We asked at which pressure the heat capacity at 300 K of BP (zinc blende) reaches 13.72 J/(K·mol of atoms), to within 0.10 J/(K·mol of atoms), and answered this with PBEsol calculations in VASP 6.6.1. Runs could be performed only at 0, 5, 10 and 20 GPa.

We started at 0 GPa, which gives 14.69 J/(K·mol of atoms). Because the first run was made at an extreme setting and its value came out too high, the search can move in one direction only. With 5 GPa, the result is 14.33 J/(K·mol of atoms).

A straight line through the last two runs reaches the target at about 13.5 GPa. The nearest available setting is 10 GPa, which gives 14.01 J/(K·mol of atoms). Moving in the same direction, but further, to 20 GPa, gives 13.47 J/(K·mol of atoms). No available setting meets the tolerance. The results for 10 GPa and 20 GPa, which are neighbours, bracket the target of 13.72 J/(K·mol of atoms), and of the two, 20 GPa comes closest with 13.47 J/(K·mol of atoms). Linear interpolation puts the target at about 15.4 GPa.

Each run mentioned in the text appears in the table below, arranged in the order of calculation.

```
pressure (GPa),isobaric heat capacity at 300 K (J/(K·mol of atoms))
0,14.69
5,14.33
10,14.01
20,13.47
```